The task is to find, among 11 films that contain germanium, a crystal whose ionisation energy is 4.54 eV, with a tolerance of 0.10 eV. Each candidate is calculated in turn using PBEsol in SIESTA. The geometries were not relaxed with the method used here but beforehand with PBE.

Previous calculations provide the band gap of each candidate, and the table below gathers them together.

```
candidate          crystal structure             film  band gap (eV)
Si2Ge2SnC(100)                  Imm2            3.8 Å            0.8
GeSnO4(010)                   P2_1/c            9.4 Å            1.3
Si2Ge(11-20)                    P3m1  3.9 Å, H-capped            2.1
Al4GeO8(001)                    C2/m           22.9 Å            1.8
Si2GeSnC2(010)                    Cm            3.5 Å            1.2
SnGeSiC(11-20)                   R3m            7.5 Å            0.2
Ag2GeS3(010)                  Cmc2_1           10.6 Å            1.0
Ge2SnTe2Se(11-20)               P3m1            4.2 Å            0.9
ZrGeO4(100)                    I-4m2            3.9 Å            3.0
SiGeO4(100)                     P2_1           13.2 Å            1.0
BeGeAs2(11-20)                   R3m            9.7 Å            0.2
```

For films that contain germanium, previous results indicate that the ionisation energy is mostly higher where the band gap is larger. The search makes use of this when choosing the next crystal. For the first candidate, SiGeO4(100), the ionisation energy comes out at 6.69 eV. That is too high, so the next candidate is a crystal with a smaller band gap: SnGeSiC(11-20), whose band gap is 0.2 eV. It gives 4.47 eV. This is the crystal that was sought, so the search stops after two runs.